## The work function of films with (100) faces and a search for a set value

Among 10 films with (100) faces, we look for one with a work function of 4.16 eV, to within 0.05 eV. Candidates are calculated one after another with PBE in GPAW 26.7.0. The mean nearest-neighbour distance of every candidate is already known from earlier calculations. The table lists these values.

| candidate | crystal structure | film | mean nearest-neighbour distance (Å) |
|---|---|---|---|
| AlSb(100) | – | 14 Å, Sb at the surface | 2.8093 |
| ZrGe(100) | Pnma | 14.2 Å | 2.6917 |
| SrZnPdSi2(100) | I-4m2 | 6.4 Å | 2.5897 |
| ScVSi2(100) | Pmn2_1 | 3.6 Å | 2.4831 |
| Zn3Ge(100) | I4/mmm | 6.0 Å | 2.7481 |
| AlCo(100) | – | 8 Å, Al at the surface | 2.4354 |
| IrO2(100) | rutile | 4.5 Å | 1.9550 |
| Ni2WMo2(100) | C2/m | 4.0 Å | 2.5629 |
| TiWO4(100) | I-4m2 | 5.9 Å | 1.8653 |
| Li2Mg(100) | Cmcm | 9.8 Å | 2.8602 |

Among films with (100) faces, a larger mean nearest-neighbour distance mostly goes with a smaller work function, as earlier results show. The search uses this to pick candidates. For the first candidate, TiWO4(100), the result is 4.38 eV. The result is too high. With a larger mean nearest-neighbour distance of 1.9550 Å, IrO2(100) is next and gives 5.98 eV. The rule of thumb fails for IrO2(100), whose result moved away from the target. The mean nearest-neighbour distance is therefore not the only thing that counts. Since the value is too high, the next candidate is ZrGe(100), with a larger mean nearest-neighbour distance of 2.6917 Å. Its result is 2.78 eV. Joining the last two results by a straight line gives a mean nearest-neighbour distance of about 2.3740 Å. Among those left, AlCo(100), at 2.4354 Å, is nearest. Its result is 4.34 eV. A straight line through the last two results puts the target at a mean nearest-neighbour distance of about 2.4650 Å. Of the remaining candidates, ScVSi2(100) comes nearest, at 2.4831 Å, and gives 4.15 eV. The match is within the tolerance, so the search over crystals is complete.